For Zn2Al3GaO8 (Cm), the minimum direct gap should reach 2.223 eV, within 0.004 eV. The biaxial strain in the (100) plane needed is found with PBEsol in VASP 6.6.1. Calculations are available only at 0, +0.8, +1.6 and +2.4 %.

The first result, at 0 %, is 2.282 eV. At the first setting, which lies at one end of those available, the value is too high. It follows that the next candidate is +0.8 %. This run gives 2.253 eV.

A linear estimate from the last two runs puts the target near +1.63 %. The closest available setting is +1.6 %, which gives 2.225 eV. This meets the target of 2.223 eV within the tolerance after three runs.